# A prescribed density for ScRu (CsCl type) and the pressure required to reach it

It is asked at which pressure the density of ScRu (CsCl type) reaches 7.67 g/cm³, within 0.02 g/cm³. The question is answered by calculations with PBEsol in GPAW 26.7.0. The settings open to calculation are restricted to 0, 2, 4, 6 and 8 GPa.

The starting point is 6 GPa, for which 7.91 g/cm³ is found. The value obtained so far is too high. Since pressure raises the density, the next run is made at 2 GPa, which gives 7.73 g/cm³.

A straight line through the last two runs reaches the target at about 0.7 GPa. The nearest available setting is 0 GPa, which gives 7.63 g/cm³. Neither 0 GPa nor 2 GPa gives a result within the tolerance, even though these two neighbouring settings bracket the target of 7.67 g/cm³. The closer of the two is 0 GPa, with 7.63 g/cm³. By linear interpolation, the target would be met at about 0.8 GPa.